Calculations with rigid-ion Morse in LAMMPS 22 Jul 2025 are used to find out at which biaxial strain in the (001) plane the mean nearest-neighbour distance of MgSiO3 (C2/m) equals 1.7015 Å, to within 0.0006 Å. The set of settings for which runs can be carried out is fixed to 0, +1.5, +3 and +4.5 %.

Starting at 0 %, the calculation returns 1.6899 Å.

A result that is too low can be corrected with a known relation, namely that stretching a crystal usually moves its atoms apart. Following it, the search continues at +3 %, which gives 1.6975 Å.

From the last two runs, a linear estimate puts the target at about +4.6 %. The run is made at +4.5 %, the nearest available setting, and gives 1.7013 Å.

This result is within the tolerance, so the search ends here.